Calculations with PBE in VASP are used to find which of 13 films that contain cadmium reaches an ionisation energy of 5.12 eV, within 0.04 eV. We go through the candidates one by one.

For every candidate, the mean nearest-neighbour distance is already known from earlier calculations. Here they are.

```
candidate	crystal structure	film	mean nearest-neighbour distance (Å)
Cd2AsCl(11-20)	P3m1	6.7 Å	2.5925
MgZn2CdO4(010)	Cm	8.4 Å	1.9775
CdZnS2(11-20)	P3m1	8.0 Å	2.3614
ZnCdHgTe3(010)	Imm2	6.9 Å	2.7428
MgZnCd2Te4(010)	Cm	9.2 Å	2.7260
Mg2ZnCdO4(11-20)	R3m	4.7 Å	1.9603
HfAl2CdO6(11-20)	P-3m1	6.8 Å	1.8807
Mg2CdHgTe4(010)	Cm	7.0 Å	2.7887
MgCd2Te2Se(11-20)	P3m1	4.5 Å	2.6670
HgCdTe2(11-20)	R3m	9.4 Å	2.8142
CdHgSeS(11-20)	R3m	8.6 Å	2.5599
BaCd2P2(10-11)	P-3m1	10.3 Å	2.7571
ZnCdSeS(11-20)	P3m1	8.2 Å	2.3972
```

We can make use of earlier results for films that contain cadmium. In those, the mean nearest-neighbour distance and the ionisation energy mostly move in opposite directions, so a larger mean nearest-neighbour distance points to a lower ionisation energy.

The search opens with Mg2ZnCdO4(11-20), whose ionisation energy turns out to be 5.27 eV. We are above the target, so the next crystal should have a larger mean nearest-neighbour distance. MgZn2CdO4(010) fits, with 1.9775 Å, and gives 5.81 eV. This is a setback. MgZn2CdO4(010) lands further from the target, contrary to the rule of thumb, which shows that the mean nearest-neighbour distance is not the only factor. We keep searching. We are above the target, so the next crystal should have a larger mean nearest-neighbour distance. CdZnS2(11-20) fits, with 2.3614 Å, and gives 6.14 eV. The result for CdZnS2(11-20) moved away from the target, against the rule of thumb. So the mean nearest-neighbour distance is not all that matters. The search goes on. We are above the target, so the next crystal should have a larger mean nearest-neighbour distance. HgCdTe2(11-20) fits, with 2.8142 Å, and gives 5.14 eV. We are now within the tolerance, so this is the crystal the search was meant to find.